## Setting the mean nearest-neighbour distance of Sb4Te5Se (single layer) through the biaxial strain in its plane

For Sb4Te5Se (single layer), a mean nearest-neighbour distance of 3.045 Å is wanted, within 0.001 Å. The biaxial strain in its plane that gives it is found from PBE calculations in VASP 6.6.1. Calculations can be carried out at 0, +0.5, +1 and +2 %, and at no other settings.

At 0 %, a first value of 3.023 Å is obtained.

The present value is too low. The side to search is set by a known relation: stretching a crystal usually moves its atoms apart. Accordingly +0.5 % is used. It yields 3.028 Å.

From a linear estimate, the target is expected near +2.20 %. So +2 % is used, as the closest setting. The result is 3.045 Å.

The tolerance is met, so no further runs are needed.